A chosen work function sought among films with (110) faces that contain boron

Sought among 10 films with (110) faces that contain boron: a work function of 4.56 eV, within 0.04 eV. Candidates are calculated one at a time with PBEsol in the unnamed plane-wave code. Each candidate's mean nearest-neighbour distance is already known from earlier calculations:

| candidate | crystal structure | film | mean nearest-neighbour distance (Å) |
|---|---|---|---|
| Th3B2C3(110) | P2/m | 7.8 Å | 2.0217 |
| FeCoB(110) | Fmmm | 7.1 Å | 2.0228 |
| RuOsB4(110) | Pmm2 | 9.7 Å | 1.9028 |
| EuB6(110) | Pm-3m | 8.8 Å | 1.8472 |
| AlGa2BN4(110) | – | 8 Å, B at the surface | 1.8667 |
| HfVB2(110) | Pmn2_1 | 8.2 Å | 2.0189 |
| NdB6(110) | Pm-3m | 8.7 Å | 1.8441 |
| ZnAlIr4B4(110) | C2/m | 8.5 Å | 2.1580 |
| MoB4(110) | Immm | 10.1 Å | 1.8298 |
| Fe2CoNiB2(110) | Fmm2 | 7.1 Å | 2.0239 |

For films with (110) faces that contain boron, earlier results link a larger mean nearest-neighbour distance mostly to a smaller work function. The choice of candidates follows this.

1. Starting with MoB4(110): work function 5.13 eV.
2. Above the target, so a larger mean nearest-neighbour distance is tried next. RuOsB4(110), at 1.9028 Å, gives 5.47 eV.
3. For RuOsB4(110) the value went the wrong way, so mean nearest-neighbour distance is not the only factor. Continuing. To bring the value down toward the target, a larger mean nearest-neighbour distance was tried: FeCoB(110), at 2.0228 Å, which gave 4.57 eV.

This crystal is the one looked for, and the search ends here.